### Protocol: finding a chosen band gap within a set of crystals that contain mercury

The band gap is to be calculated with HSE06@PBE in GPAW, one crystal at a time, until one of 10 crystals that contain mercury is found with a value of 2.640 eV, within 0.040 eV. Structural relaxation was not part of these runs. It had been done before, with PBE.

The following table lists the candidates with their mean atomic mass, which is known beforehand.

```
candidate           mean atomic mass (u)
CdHgPCl (Pmm2)                     94.86
AlInHgSe2O2 (C2)                   76.05
Mg3HgSe2S2 (Cm)                    61.95
ZnGa4HgS8 (C2)                     57.24
Mg3HgS4 (Cm)                       50.22
Mg3HgO4 (Cmmm)                     42.19
Be2HgS3 (P6_3mc)                   52.47
HgSO4 (Pmn2_1)                     49.44
Cs2HgPbF6 (P4/mmm)                 78.76
Zn4Hg4SeS7 (P3m1)                  85.45
```

The choice of candidates is guided by a trend seen in earlier results for crystals that contain mercury: where the mean atomic mass is higher, the band gap is mostly smaller. Starting with AlInHgSe2O2, the calculated band gap is 1.702 eV. Because the last result falls short of the target, HgSO4 is taken next for its lower mean atomic mass of 49.44 u. Its result is 3.156 eV. From the last two points, a straight line suggests a mean atomic mass of about 58.88 u. Among those left, ZnGa4HgS8 is closest at 57.24 u. Its result is 2.579 eV. A straight line through the last two results puts the target at a mean atomic mass of about 56.42 u. Of the remaining candidates, Be2HgS3 comes nearest (52.47 u), and it gives 2.003 eV. This runs against the rule of thumb: the result for Be2HgS3 lies further from the target. The mean atomic mass is therefore not the only thing that matters, and the search proceeds. Because the last result falls short of the target, Mg3HgS4 is taken next for its lower mean atomic mass of 50.22 u. Its result is 2.650 eV. This value satisfies the tolerance, and the search among the crystals stops with this one.